We search 14 crystals that contain yttrium for a formation energy of −2.10 eV/atom, with a tolerance of 0.10 eV/atom, calculating one candidate at a time with PBEsol in VASP 6.6.1. Earlier calculations have already provided the mean nearest-neighbour distance for all the candidates, which are listed here.

| candidate | structure | mean nearest-neighbour distance (Å) |
|---|---|---|
| YSc3InN5 | I4mm | 2.2361 |
| LuYO3 | I4/mcm | 2.1612 |
| BaYFeCuO5 | P4mm | 2.0587 |
| YScO3 | R-3 | 2.1042 |
| YScFe4 | F-43m | 2.6053 |
| Y4As3P | Pm-3m | 2.8571 |
| YTlBr4 | Cmmm | 2.8319 |
| LaYMgOs | F-43m | 3.0965 |
| YNi4B | P6/mmm | 2.2275 |
| YSc6N7 | R-3m | 2.2580 |
| YRh | CsCl type | 2.9285 |
| CsRbY2Cd2N4 | P222 | 2.4845 |
| YSc3InN5 | Cmcm | 2.2490 |
| YScGa2N4 | Cmmm | 2.2218 |

For crystals that contain yttrium, previous calculations suggest that the mean nearest-neighbour distance and the formation energy tend to rise together. We choose the next candidate on that basis. For LuYO3, the first candidate, the calculated formation energy is −3.41 eV/atom. The value lies below the target, and the next choice is therefore YScFe4, with a larger mean nearest-neighbour distance of 2.6053 Å. Its result is −0.17 eV/atom. From a straight line through the two most recent results, we need a mean nearest-neighbour distance of about 2.3408 Å. YSc6N7, with 2.2580 Å, is the closest of the remaining candidates and gives −2.04 eV/atom. That matches the target of −2.10 eV/atom within the tolerance, and the search is complete after three runs.